Task for Ga2SeS (single layer): tune the biaxial strain in its plane until the film height hits 4.577 Å, within 0.007 Å. All runs use PBE in VASP 6.6.1. We can run the calculations only at 0, +1.5, +3 and +4.5 %.

We start at 0 % and get 4.728 Å. Since the first run already uses an extreme setting and its value is too high, the search can only move one way. +3 % is next and gives 4.630 Å. Drawing a straight line through the last two points puts the target near +4.6 %. At +4.5 %, the nearest option, we obtain 4.579 Å. That lies close enough to 4.577 Å, and the search ends after three runs.

Here are the runs from this entry, in the order they ran.

| strain (%) | height (Å) |
|---|---|
| 0 | 4.728 |
| 3 | 4.630 |
| 4.5 | 4.579 |